Worked example: the biaxial strain in the (010) plane at which ReMo3S8 (Imm2) reaches a given volume per atom

At what biaxial strain in the (010) plane does the volume per atom of ReMo3S8 (Imm2) reach 17.08 Å³, to within 0.03 Å³? We answer this with calculations using PBE+D3(BJ) in VASP. Runs are available at -1.5, -1, -0.5 and 0 % only, so the answer must be sought among these settings.

The opening run is made at -0.5 %, and it returns 17.02 Å³. Our value is too low at this stage. Since stretching a crystal usually gives it more volume, the next setting to try is 0 %, and it gives 17.15 Å³. The target of 17.08 Å³ lies between the results for -0.5 % and 0 %, which are neighbouring settings, but neither result is within the tolerance. The closer of the two is -0.5 %, with 17.02 Å³. A straight line between the two results reaches the target at about -0.27 %.